# Matching a prescribed band gap within a set of crystals of space group P3m1

We seek, among 10 crystals of space group P3m1, a crystal whose band gap equals 1.559 eV to within 0.050 eV. Each candidate is computed in turn with PBE+D3 in SIESTA. Prior to these calculations, the geometries were relaxed using PBEsol.

The table below lists the known mean atomic mass of every candidate.

| candidate | mean atomic mass (u) |
|---|---|
| Ga3As2P | 65 |
| GaIn2As3 | 87 |
| GaInSb2 | 107 |
| GaAlSb2 | 85 |
| Al3AsP2 | 36 |
| GaAl3As4 | 56 |
| GaIn5N6 | 61 |
| GaInP2 | 62 |
| AlGa2AsP2 | 51 |
| GaInAs2 | 84 |

Guided by earlier results for crystals of space group P3m1, in which a higher mean atomic mass mostly accompanies a smaller band gap, the search picks candidates accordingly.

1. We begin with GaIn5N6, obtaining 0.000 eV.
2. A lower mean atomic mass is needed, and AlGa2AsP2 (51 u) is calculated next, returning 1.565 eV.

This identifies the crystal sought, which concludes the search.